Among 11 crystals that contain copper, one with a volume per atom of 14.36 Å³ within 0.50 Å³ is sought. Candidates are calculated one after the other with r2SCAN using GPAW. The following table lists the known mean atomic mass of each candidate.

| candidate | structure | mean atomic mass (u) |
|---|---|---|
| Cu3AgCl4 | P-43m | 55 |
| BeCu2S2 | I4/mmm | 40 |
| In2CuAg | Pmm2 | 100 |
| Al2CuAgTe4 | Ama2 | 92 |
| BaSrCuP2 | Cmc2_1 | 70 |
| Cu4I3Cl | P-43m | 84 |
| CuAgBr2 | P4/mmm | 83 |
| CuF | I4/mmm | 41 |
| Al3Cu2 | P-3m1 | 42 |
| NbCu3Te3Se | R3m | 93 |
| Cu2ZnSnSe4 | I-42m | 78 |

Among crystals that contain copper, a higher mean atomic mass has generally been found to accompany a larger volume per atom in earlier results. The selection of candidates is guided accordingly.

The search begins with Al2CuAgTe4, for which the calculation gives 29.23 Å³. Since the result exceeds the target, the next candidate is chosen with a lower mean atomic mass. This is BeCu2S2, with a mean atomic mass of 40 u, and its calculation yields 14.56 Å³. The deviation from the target lies within the tolerance. This crystal is accordingly the one sought, found after two runs.